Target: a volume per atom of 10.12 Å³ for ErHfC4 (Pmmm), with a tolerance of 0.01 Å³. We vary the biaxial strain in the (010) plane and calculate each case with PBEsol in VASP 6.6.1. Any run has to use one of 0, +0.5, +1 and +1.5 %. Settings in between are not available.

The first run, at 0 %, gives 10.04 Å³.

So far the result is too low. The physics helps here: stretching a crystal usually gives it more volume. Following that, we run +0.5 % and obtain 10.11 Å³. That is inside the tolerance. No further runs are needed.